## A crystal with a given formation energy among crystals of three elements

This section looks for a formation energy of -0.29 eV/atom among 9 crystals of three elements, with a tolerance of 0.06 eV/atom. Calculations use r2SCAN in VASP and are done one by one. The table below lists the volume per atom of each candidate from earlier calculations.

```
candidate  structure  volume per atom (Å³)
Hg2TeS        P4/mmm                 24.96
Si2GeC3       P6_3mc                 10.85
Ag12Sn3Sb       Fmm2                 18.99
Cu3AsS4       Pmn2_1                 18.07
Zn3Sb2P4       P-43m                 23.63
Li6SeS2       I4/mmm                 16.10
Ti2Ta3C5      I4/mmm                 10.81
MgCd3O4        Pm-3m                 12.48
Nb8CN7          C2/m                 10.70
```

Earlier data on crystals of three elements show a trend. A larger volume per atom mostly comes with a higher formation energy.

1. Ag12Sn3Sb is calculated first. The formation energy is 0.02 eV/atom.
2. This is too high. A crystal with a smaller volume per atom is next: Li6SeS2, with 16.10 Å³. It gives -1.51 eV/atom.
3. Linear estimate: a volume per atom of about 18.40 Å³. Nearest candidate left: Cu3AsS4, with 18.07 Å³. Result: -0.30 eV/atom.

This crystal is the one that was looked for.